Worked exercise: setting the density of WMo7N8 (P2/m) through the strain along [100] under uniaxial stress

Using MACE-MPA-0 in MACE, we searched for the strain along [100] under uniaxial stress at which the density of WMo7N8 (P2/m) equalled 10.04 g/cm³ within 0.01 g/cm³. Calculations were limited to the settings 0, +1, +2 and +3 %.

The first run, at 0 %, gave 10.11 g/cm³.

Given a value that was too high, and given that stretching a crystal usually lowers its density, the search moved to +1 %. The calculation returned 10.07 g/cm³.

Treating the last two results as lying on a straight line gave an estimate of about +1.8 %, so the next run was made at +2 %, yielding 10.02 g/cm³.

The runs for +1 % and +2 %, neighbours among the available settings, lay on either side of 10.04 g/cm³. Both were outside the tolerance, so no setting was found. The nearer result was 10.02 g/cm³ for +2 %. Along a straight line between the two results, the target would have been reached at about +1.6 %.